The question is this. At which strain along [001] under uniaxial stress does the volume per atom of Y2FeCo3B4 (C222) reach 11.792 Å³, within 0.010 Å³? We answer it with calculations using PBEsol in VASP. The choice is restricted. Runs are possible at 0, +1.2, +2.4 and +3.6 %, and not at values in between.

We start at 0 %. The result is 11.552 Å³. Here the result is too low. Since stretching a crystal usually gives it more volume, we can tell where to look rather than guess. The next run uses +1.2 %, and it yields 11.632 Å³. From the last two points, a straight line predicts the target at roughly +3.6 %. At +3.6 %, the nearest available setting, we get 11.798 Å³. That is close enough to 11.792 Å³, and we can stop here.

For reference, all of these runs are collected in the table that follows. They appear in the order in which they were carried out.

\begin{tabular}{lr}
\hline
strain (\%) & volume per atom (Å³) \\
\hline
0 & 11.552 \\
1.2 & 11.632 \\
3.6 & 11.798 \\
\hline
\end{tabular}